# Adjusting the biaxial strain in the (0001) plane to bring Mg3ZnSi2O8 (R-3m) to a target mean nearest-neighbour distance

Search for the biaxial strain in the (0001) plane that brings the mean nearest-neighbour distance of Mg3ZnSi2O8 (R-3m) to 1.8011 Å, within 0.0006 Å, using PBE calculations in VASP 6.6.1. Calculations are limited to the settings 0, +0.8, +1.6 and +2.4 %.

First run at 0 %: 1.7974 Å. +1.6 % next, because the value is too low and stretching a crystal usually moves its atoms apart. Result: 1.8049 Å. The last two runs, joined by a straight line, meet the target at roughly +0.79 %. Using +0.8 %, the nearest available, gives 1.8012 Å. Inside the tolerance, so search finished. Total: three runs.

The runs, tabulated in the order they were performed:

| strain (%) | mean nearest-neighbour distance (Å) |
|---|---|
| 0 | 1.7974 |
| 1.6 | 1.8049 |
| 0.8 | 1.8012 |